The aim is to find the biaxial strain in the (001) plane at which NiAs2 (Pnnm) has a volume per atom of 16.57 Å³, to within 0.02 Å³. The runs use WC in SIESTA. We can only run the calculations at -1.6, -0.8, 0, +0.8 and +1.6 %.

First setting: 0 %. Result: 16.36 Å³. Our value is too low, and stretching a crystal usually gives it more volume. The search therefore moves to +1.6 %, where we get 16.56 Å³. That result is close enough to the target of 16.57 Å³, and we stop after two runs.